The aim was to find the biaxial strain in the (010) plane that brings the density of CoNi2Cu3P3 (Amm2) to 7.47 g/cm³, within 0.01 g/cm³. I calculated it with PET-MAD-S 1.6 in UPET. My runs can be set up at -1.5, -1, -0.5 and 0 % and nowhere else.

My first run was at 0 %, and the result is 7.40 g/cm³. The current value is too low. From physics, stretching a crystal usually lowers its density. The next setting is therefore −0.5 %, and there the value is 7.44 g/cm³. The linear estimate from the last two runs is about −0.87 %. I used −1 %, the nearest setting available, and it gives 7.47 g/cm³. With this result the search is finished, after three runs in total.

The following table repeats each run described above, in the sequence in which it was made.

| strain (%) | density (g/cm³) |
|---|---|
| 0 | 7.40 |
| −0.5 | 7.44 |
| −1 | 7.47 |